**Finding the share of Te replaced by Se that gives MgGa2Te4 (I-4) a chosen electronic permittivity**

The electronic permittivity of MgGa2Te4 (I-4) is to be brought to 5.80, within 0.09, by choosing the share of Te replaced by Se. r2SCAN calculations in the unnamed code are used. Calculations are available only at 0, 50, 75 and 100 %.

The first run is made at 0 %. The result is 7.57.

A result that is too high at an extreme setting leaves settings on one side only. The search therefore continued with 75 %. This run gave 6.30.

The last step went the right way but not far enough. The next run is at 100 %, further on. It gives 5.83.

The result lies within the tolerance. No further runs were needed.